# Adjustment of biaxial strain in the (10-10) plane to reach a target minimum optical phonon frequency in CuH (wurtzite)

For CuH (wurtzite), the biaxial strain in the (10-10) plane is sought at which the minimum optical phonon frequency equals 94.5 cm⁻¹ within a tolerance of 0.5 cm⁻¹. The minimum optical phonon frequency is calculated with PBEsol using GPAW. Calculations are available only at -2, -1, 0, +1 and +2 %.

Initially, a run is made at 0 %. It returns 93.2 cm⁻¹. The value lies below the target, but with only one point the direction in which to proceed is undetermined. A run at +2 % gives 86.2 cm⁻¹. The change went in the wrong direction, so the search turns to the opposite side. At -1 % the value is 94.5 cm⁻¹. This satisfies the tolerance. The search therefore ends, having required three runs in total.